# Effect of biaxial strain in the (001) plane on the mean nearest-neighbour distance of TiMoH (Amm2)

Goal: find the biaxial strain in the (001) plane at which TiMoH (Amm2) has a mean nearest-neighbour distance of 1.915 Å, within 0.001 Å. We use PET-OMat-S calculations in UPET 0.3.1. Values are available at -2.4, -1.6, -0.8 and 0 %. Other settings have no entries.

First run: at 0 %, 1.937 Å. So far the result is too high. We know that stretching a crystal usually moves its atoms apart. This points to -1.6 %, which gives 1.921 Å. Drawing a straight line through the last two results puts the target near -2.20 %. The closest setting we can use is -2.4 %. The result is 1.914 Å. This is close enough to 1.915 Å. The search is complete.